Here we search for the pressure that gives La2BeSb2Te (P-6m2) a band gap of 0.28 eV, to within 0.02 eV. The calculations are done with r2SCAN+SOC, using the unnamed code. We cannot choose any setting we like here. The only ones we can run are 0, 1.5, 3 and 6 GPa.

As a starting point we choose 0 GPa, and the calculation gives 0.75 eV. A value that is too high at an extreme setting narrows the search a good deal: only the settings on one side are left. Following this, we move on to 1.5 GPa. The calculation gives 0.63 eV. A straight line through the last two runs reaches the target at about 5.9 GPa. The nearest setting available is 6 GPa, and it gives 0.27 eV. Because this is within the tolerance, the search is finished after three runs.

The table below lists every run described above, in the order in which it was made.

| pressure (GPa) | band gap (eV) |
|---|---|
| 0 | 0.75 |
| 1.5 | 0.63 |
| 6 | 0.27 |